Finding the biaxial strain in the (010) plane at which ZrHfO4 (P2_1/m) reaches a target density

Here is how I found the biaxial strain in the (010) plane at which ZrHfO4 (P2_1/m) has a density of 8.246 g/cm³, to within 0.008 g/cm³. All runs were done with PET-MAD-S 1.6 in UPET. The settings open to us are -1.5, -1, -0.5 and 0 %, and no other values can be run.

My starting point was -1 %, and the result there was 8.349 g/cm³. The value so far was too high, and since stretching a crystal usually lowers its density, the next setting had to lie on the side that corrects this. I chose 0 %, which gave 8.245 g/cm³. Since this lies within the tolerance, the search was complete after two runs. Interpolating between the runs, exactly 8.246 g/cm³ would be reached at about -0.010 %.